The goal is to find, among 16 crystals of the Cu3Au type, a crystal whose shear modulus is 34 GPa to within 6 GPa. The shear modulus was computed with MACE-MPA-0 in MACE, candidate by candidate.

For each candidate, the mean nearest-neighbour distance is already available from earlier calculations:

| candidate | mean nearest-neighbour distance (Å) |
|---|---|
| Pd3Ru | 2.7618 |
| La3Sn | 3.5671 |
| NiIr3 | 2.6922 |
| Co3Mo | 2.5351 |
| CdPt3 | 2.8561 |
| ZrAl3 | 2.8945 |
| MnPt3 | 2.7784 |
| LaGa3 | 3.1605 |
| TiPt3 | 2.7882 |
| Cu3Pt | 2.6380 |
| SrGa3 | 3.2160 |
| YPb3 | 3.4539 |
| AuPt3 | 2.8356 |
| Al3Rh | 2.7285 |
| YIn3 | 3.2876 |
| ZrIr3 | 2.8213 |

Among crystals of the Cu3Au type, the earlier data show mean nearest-neighbour distance and shear modulus mostly moving in opposite directions: a larger mean nearest-neighbour distance usually means a lower shear modulus. The choice of candidates follows that.

ZrIr3 comes first, at 164 GPa. That's above the target. Next is La3Sn, whose mean nearest-neighbour distance is larger at 3.5671 Å, and it gives 23 GPa. Going by a straight line through the last two results, the target sits at roughly 3.5089 Å in mean nearest-neighbour distance. Next is YPb3 (3.4539 Å), the closest match left, at 12 GPa. YPb3 went in the opposite direction to what the mean nearest-neighbour distance suggested, so the mean nearest-neighbour distance is only a rough guide. Since the result is below the target, I picked a crystal with a smaller mean nearest-neighbour distance, YIn3 with 3.2876 Å, and got 32 GPa. It's within the tolerance, so this is the one. Total: four runs.